We look for the pressure that brings the mean nearest-neighbour distance of TiCu (P4/nmm) to 2.49 Å, to within 0.01 Å, with PBEsol calculations run in Quantum ESPRESSO. Only 0, 4, 8 and 16 GPa are available as settings for the runs.

We start at 4 GPa and obtain 2.54 Å. The current result is too high. Because pressure usually brings the atoms closer together, the step goes to 16 GPa. It gives 2.49 Å. After two runs, the search ends at 16 GPa with 2.49 Å, which meets the target of 2.49 Å.